## Crystals that contain strontium: search for a set formation energy

Which of 14 crystals that contain strontium had a formation energy of -0.689 eV/atom, to within 0.070 eV/atom, was determined by calculating one candidate at a time with PBE+D3(BJ) in GPAW.

Earlier calculations had already given the volume per atom of every candidate. These values were as follows.

| candidate | structure | volume per atom (Å³) |
|---|---|---|
| Sr3PbO | Pm-3m | 27.15 |
| SrMgSi | P-6m2 | 26.76 |
| Na4SrSe2F2 | P4/mmm | 26.74 |
| Sr2SnPbF8 | P4mm | 16.35 |
| SrGeAs2 | P3m1 | 31.18 |
| K2SrH2Br2 | P4/mmm | 31.26 |
| SrSnO2 | P4mm | 16.76 |
| SrPbAsBr | Pmm2 | 42.22 |
| SrSbSe2F | P4/nmm | 23.67 |
| Na4SrS2F2 | P4/mmm | 25.22 |
| SrPbAsI | Pmm2 | 45.27 |
| Sr2N | R-3m | 28.65 |
| SrZrC2I2 | Cm | 24.18 |
| SrHfTe6 | Amm2 | 28.96 |

Among crystals that contain strontium, a larger volume per atom had mostly gone with a higher formation energy in earlier results, and the candidates were chosen accordingly.

The first candidate was Na4SrSe2F2, with a formation energy of -1.763 eV/atom.

The result fell short of the target, and SrPbAsBr, whose volume per atom was 42.22 Å³, was chosen for its larger volume per atom. It gave -0.823 eV/atom.

A straight line through the last two results put the target at a volume per atom of about 44.43 Å³. Of the remaining candidates, SrPbAsI (45.27 Å³) came nearest and gave -0.696 eV/atom.

The result matched the target of -0.689 eV/atom within the tolerance, so this crystal was the one sought.